Selecting from crystals that contain tellurium on the basis of mean nearest-neighbour distance

Using LAMMPS at the Stillinger-Weber level, we calculate the mean nearest-neighbour distance of 8 crystals that contain tellurium one at a time until a value of 2.627 Å, within 0.010 Å, is found.

The mean atomic mass, already known for every candidate, is listed below.

| candidate | structure | mean atomic mass (u) |
|---|---|---|
| ZnCd2HgTe4 | Pm | 125.1 |
| Zn4TeSe3 | P3m1 | 78.3 |
| Cd4Te2SeS | I-42m | 102.0 |
| Zn3Cd3Te5Se | Cm | 104.2 |
| Zn5TeSeS3 | Imm2 | 63.0 |
| Zn4Cd2TeSe2S3 | Cm | 72.3 |
| ZnCd2Te2Se | I-4m2 | 104.1 |
| HgCdTe2 | Cm | 142.1 |

For crystals that contain tellurium, earlier data suggest that the mean nearest-neighbour distance is mostly larger where the mean atomic mass is higher, which is used to direct the search. HgCdTe2 is calculated first and gives 2.799 Å. The result is above the target, so Zn3Cd3Te5Se, with a lower mean atomic mass of 104.2 u, is calculated next and gives 2.635 Å. As this matches the target within the tolerance, the crystal sought has been found and the search terminates.